This search targets a volume per atom of 14.028 Å³ (within 0.040 Å³) for MnNi2Sn (Heusler), varying the share of Mn replaced by Mg. All runs use SevenNet-0 in SevenNet 0.13.0. Runs can be performed at 0, 25, 50, 75 and 100 %, but not at any intermediate setting.

We start at 50 %, which gives 14.233 Å³. Too high so far. To see which way to move, we add a run at 75 %, giving 14.435 Å³. A straight line through the last two runs reaches the target at about 25 %. The nearest available setting, 25 %, gives 14.041 Å³. That result meets the target of 14.028 Å³ within the tolerance, and we stop after three runs.